Finding a wanted density among crystals of the Cu3Au type

The question is which of 12 crystals of the Cu3Au type has a density of 9.001 g/cm³, within 0.600 g/cm³. I calculated the density for one candidate at a time, with PBEsol in GPAW. Each candidate's mean atomic mass is already available. I list them below.

| candidate | mean atomic mass (u) |
|---|---|
| Ag3W | 126.9 |
| CrRh3 | 90.2 |
| Nb3Pb | 121.5 |
| Nb3Ga | 87.1 |
| Li3Ag | 32.2 |
| ZnPb3 | 171.7 |
| YNi3 | 66.2 |
| YPt3 | 168.5 |
| Al3Cu | 36.1 |
| Pt3Rh | 172.0 |
| CdPt3 | 174.4 |
| FeCu3 | 61.6 |

The choice was guided by earlier results for crystals of the Cu3Au type. In those, a higher mean atomic mass mostly came with a higher density.

1. The search began with YPt3. That gives 16.706 g/cm³.
2. That is too high. So the next candidate has a lower mean atomic mass: Nb3Ga, at 87.1 u. It gives 8.656 g/cm³.

This is the one. The search among the crystals stops here.